The share of Zn replaced by Hg at which ZnSe (zinc blende) attains a mean nearest-neighbour distance of 2.6654 Å, within 0.0100 Å, is sought through calculations with PBEsol in VASP 6.6.1. The computed data cover only the settings 0, 25, 50, 75 and 100 %.

At 25 % the result is 2.4762 Å.

To learn which way raises the value, which is too low, a second run at 75 % follows, with 2.5349 Å.

A further step, to 100 %, yields 2.6612 Å.

This meets the target within the tolerance and concludes the search.